**In12CuAg2Au (Pmm2): adjusting the pressure to match a given volume per atom**

In this exercise we ask at which pressure the volume per atom of In12CuAg2Au (Pmm2) reaches 23.823 Å³, within 0.040 Å³. We answer it with PET-MAD-S 1.6 calculations in UPET. Keep in mind that results can be obtained for 0, 0.5, 1 and 2 GPa only, so those are the settings we can check.

As a starting point we take 0.5 GPa, which gives 24.026 Å³.

The current value is too high, and pressure lowers the volume per atom. Both together point to 1 GPa as the next setting. Running it gives 23.815 Å³. That is close enough to the target of 23.823 Å³, and we can stop.